## Finding the biaxial strain in the (010) plane at which AlGa3O6 (Cm) reaches a chosen volume per atom

This part asks at which biaxial strain in the (010) plane the volume per atom of AlGa3O6 (Cm) comes to 10.02 Å³, with a tolerance of 0.02 Å³. To answer this, calculations were run with PET-OMAD-S in UPET. It should be kept in mind that runs are possible only at -2.25, -1.5, -0.75 and 0 %.

Starting at 0 %, the calculated value is 10.33 Å³. At this stage the value is too high. Since stretching a crystal usually gives it more volume, the search moved to −1.5 %, and the calculation there gave 10.12 Å³. A straight line through the last two runs reaches the target at about −2.21 %. The nearest setting available is −2.25 %, which gives 10.02 Å³. This result is close enough to the target of 10.02 Å³, and the search stops after three runs.